# Matching a chosen defect formation energy within zinc vacancies

Which of 15 zinc vacancies has a defect formation energy of 1.9 eV, to within 0.2 eV? The defect formation energy is calculated with PBEsol in Quantum ESPRESSO, one candidate at a time.

Each candidate has a known outward shift of the neighbours from earlier calculations. They are as follows.

```
candidate   crystal structure                                                                defect  mean outward shift of neighbours (Å)
Zn2HgTe2Se              I-4m2                                          Zn vacancy, cell of 29 atoms                                  −0.2
MgZn3O4                 Pm-3m                                          Zn vacancy, cell of 31 atoms                                   0.1
Zn2SeS                   P3m1                   Zn vacancy (next to 3 S and 1 Se), cell of 35 atoms                                  −0.1
ZnPbO2                 P4/nmm                                          Zn vacancy, cell of 31 atoms                                   0.1
Mg2ZnO3                 P-3m1  Zn vacancy, +3% biaxial strain in the (0001) plane, cell of 23 atoms                                   0.1
HfZn2             cubic Laves                                          Zn vacancy, cell of 23 atoms                                  −0.1
Zn2BeS3                  P3m1                            Zn vacancy (site 1 of 2), cell of 23 atoms                                  −0.1
Zn11Co2                 I-43m                            Zn vacancy (site 2 of 3), cell of 25 atoms                                  −0.1
ZnO                 rock salt                                          Zn vacancy, cell of 31 atoms                                   0.1
MgZnCdO3                 P3m1                                          Zn vacancy, cell of 23 atoms                                   0.1
InGaZnO4                  R3m                                          Zn vacancy, cell of 27 atoms                                   0.2
MgZn5O6                    R3                            Zn vacancy (site 3 of 3), cell of 23 atoms                                   0.3
ZnCdO2                    R3m                                          Zn vacancy, cell of 27 atoms                                   0.4
MgZnO2                  P-4m2                                          Zn vacancy, cell of 31 atoms                                   0.2
ZnGeN2                   R-3m                                          Zn vacancy, cell of 27 atoms                                   0.1
```

Earlier results suggest a rule for zinc vacancies. Those with a larger outward shift of the neighbours mostly show a higher defect formation energy, and the next candidate is picked accordingly.

The search starts with the Zn vacancy in MgZn3O4, whose defect formation energy comes out at 3.8 eV.

Since the value is too high, the Zn vacancy in Zn2SeS is chosen for its smaller outward shift of the neighbours of −0.1 Å. Its result is 3.5 eV.

Above the target, so the search moves to a smaller outward shift of the neighbours. The Zn vacancy in Zn2HgTe2Se, with −0.2 Å, gives 2.0 eV.

This is the crystal in question, and the search ends.